Using VASP 6.6.1 with revTPSS, the volume per atom is calculated for one of 10 crystals of four elements after another, until one comes within 0.5 Å³ of 31.4 Å³.

To guide the choice, the mean atomic mass is known for all candidates:

```
candidate           mean atomic mass (u)
MgHgTeSe (Pmm2)                      108
Sr2CdWO6 (Fm-3m)                      57
Zn2Hg2PbS5 (Imm2)                     90
Li2TaVO6 (R-3)                        34
Al3B2As3P2 (Imm2)                     39
KScHf2O6 (Amm2)                       54
SrCaSn2O6 (Fm-3m)                     46
LaCN2Cl (P2_1/m)                      43
LaScAl2O6 (P-3m1)                     33
Nb2Fe2SbAs (P-4m2)                    82
```

For crystals of four elements, earlier results point to a simple pattern: the mean atomic mass and the volume per atom tend to rise together. A higher mean atomic mass mostly means a larger volume per atom, and the choice follows from that.

A first calculation for Sr2CdWO6 yields a volume per atom of 14.1 Å³. To bring the value up, a crystal with a higher mean atomic mass is needed. MgHgTeSe, with a mean atomic mass of 108 u, gives 31.3 Å³. This is the crystal that was being looked for, so the search ends here.